This section seeks the pressure for which KSnI2Br (Amm2) attains a lattice parameter b of 11.806 Å, allowing a deviation of 0.080 Å. The lattice parameter b is calculated with PET-OMat-S using UPET. Runs were possible at 0, 1.5, 3 and 6 GPa only, and the discussion below is confined to these settings.

A first run is made at 3 GPa, yielding 12.042 Å.

At 6 GPa, the calculation gives 11.666 Å. This setting was selected because the preceding value was too high and because pressure usually shortens the lattice parameters.

The search ends without a setting that meets the tolerance. The settings 3 GPa and 6 GPa are adjacent, and their results enclose the target of 11.806 Å, but both lie outside the permitted deviation. The closest result is that of 6 GPa, namely 11.666 Å. Interpolating linearly between the two gives an estimate of about 4.9 GPa.